**The share of Zn replaced by Mg required for a chosen lattice parameter c in Zn5CdSe6 (P3m1)**

Question: at which share of Zn replaced by Mg does the lattice parameter c of Zn5CdSe6 (P3m1) reach 19.9011 Å, within 0.0300 Å? We answer it with calculations using LDA in the unnamed code. The available settings are 0, 20, 60, 80 and 100 %. There are no runs at any other setting.

The first calculation, at 60 %, yields 20.1580 Å. 100 % next, since the result is too high and a single run shows no direction. It gives 20.2539 Å. Wrong direction. We go to 0 %, on the other side, and get 19.7180 Å. A linear estimate from the last two runs gives about 34 %. The closest available setting is 20 %, and it gives 19.9163 Å. That is close enough to 19.9011 Å, within the tolerance, so the search ends after four runs.

The table below repeats each run from the text above, in chronological order.

| share replaced (%) | c (Å) |
|---|---|
| 60 | 20.1580 |
| 100 | 20.2539 |
| 0 | 19.7180 |
| 20 | 19.9163 |